## Selection by volume per atom from crystals that contain barium

Candidates are taken from 14 crystals that contain barium and calculated one by one with VASP at the PBE level, until one has a volume per atom within 0.60 Å³ of 14.98 Å³. Mean atomic mass is already known for each candidate:

| candidate | structure | mean atomic mass (u) |
|---|---|---|
| BaTl2Co3Pb4 | Cmcm | 155 |
| Ba2MnNiO6 | P4/mmm | 48 |
| BaZrS3 | P6_3/mmc | 65 |
| Ba2SrHfTi2O9 | Cmmm | 52 |
| Ba3Al2Fe3 | P6_3/mmc | 79 |
| BaMgC2O6 | R-3c | 28 |
| BaGaAgF6 | P312 | 48 |
| Ba2ZrSnO6 | P4/mmm | 58 |
| Ba2H3Se6N | P-62m | 64 |
| BaHfFe2Si2 | P4mm | 81 |
| Ba5Cr2Al3Sn | P-6m2 | 90 |
| BaZrIn3Sn3 | P4mm | 116 |
| Ba2NbAlO6 | Fm-3m | 49 |
| Ba3Co4Pt4 | Cmcm | 130 |

Trend used for selection, valid for crystals that contain barium: a higher mean atomic mass usually goes with a larger volume per atom, according to earlier results.

For Ba2MnNiO6, the first candidate, the calculation gives 12.51 Å³.

Too low. Next candidate with a higher mean atomic mass: Ba2H3Se6N (64 u), result 25.07 Å³.

Fitting a straight line to the last two points gives a mean atomic mass of about 51 u. Ba2SrHfTi2O9, at 52 u, is the nearest match left. It yields 13.37 Å³.

A straight line through the last two results puts the target at a mean atomic mass of about 54 u. Of the candidates left, Ba2ZrSnO6 comes nearest, at 58 u, and it gives 14.92 Å³.

Search complete: this crystal meets 14.98 Å³.